### The hunt for a set volume per atom among crystals of space group P6_3/mmc

There are 9 crystals of space group P6_3/mmc to choose from, and the target is a volume per atom of 32.410 Å³, within 0.700 Å³. Each candidate gets its own r2SCAN+SOC calculation in the unnamed code. Known values of mean atomic mass for all candidates are collected below.

| candidate | mean atomic mass (u) |
|---|---|
| Ni3Ge | 62.18 |
| LiAuS | 78.66 |
| CaPb2 | 151.49 |
| Ni3Si | 51.04 |
| CaIn2 | 89.91 |
| Hf3Al3C5 | 61.50 |
| MoC | 53.98 |
| Ni3Sn | 73.70 |
| ScTaN2 | 63.48 |

Among crystals of space group P6_3/mmc, a higher mean atomic mass has mostly gone together with a larger volume per atom in earlier results, and that pattern guides the search.

The first candidate is Ni3Ge, and its volume per atom comes out as 11.030 Å³.

Below the target, then. Next in line is CaPb2, chosen for its higher mean atomic mass of 151.49 u, and it gives 32.129 Å³.

This crystal fits, and the search ends here.